We search 11 crystals of three elements for a volume per atom of 24.186 Å³, within 0.400 Å³. Each candidate is calculated in turn with r2SCAN in GPAW.

Each candidate is listed below with its known mean atomic mass.

<table>
<tr><th>candidate</th><th>structure</th><th>mean atomic mass (u)</th></tr>
<tr><td>Al3Cu3Ir2</td><td>P3m1</td><td>82</td></tr>
<tr><td>TaNbS5</td><td>Pm</td><td>62</td></tr>
<tr><td>Mg2CdPb</td><td>F-43m</td><td>92</td></tr>
<tr><td>In6Au2Sn</td><td>P-3m1</td><td>134</td></tr>
<tr><td>Ga4SbAs3</td><td>Pmm2</td><td>78</td></tr>
<tr><td>Y2MgC2</td><td>P-6m2</td><td>45</td></tr>
<tr><td>KNbS3</td><td>cubic perovskite</td><td>46</td></tr>
<tr><td>Sr2PdO3</td><td>Immm</td><td>55</td></tr>
<tr><td>Al3CuAg</td><td>Cm</td><td>50</td></tr>
<tr><td>KZnBi</td><td>P4/nmm</td><td>104</td></tr>
<tr><td>Al2AsP</td><td>R3m</td><td>40</td></tr>
</table>

Among crystals of three elements, earlier results link a higher mean atomic mass to a larger volume per atom in most cases. This guides the search. First comes Al2AsP. Its result is 21.733 Å³. The value falls short of the target. A higher mean atomic mass is called for. Sr2PdO3 has 55 u and gives 15.174 Å³. The calculation for Sr2PdO3 moved away from the target. So the rule based on the mean atomic mass does not always hold. The search proceeds. Since the result is too low, KZnBi comes next. Its mean atomic mass of 104 u is higher. The calculation gives 30.490 Å³. By a straight line through the last two results, the target needs a mean atomic mass of about 84 u. We pick Al3Cu3Ir2, whose mean atomic mass of 82 u is closest. It gives 14.378 Å³. The last two results suggest, on a straight line, a mean atomic mass of about 95 u. So Mg2CdPb comes next, with 92 u. It gives 24.392 Å³. This is the crystal that was sought.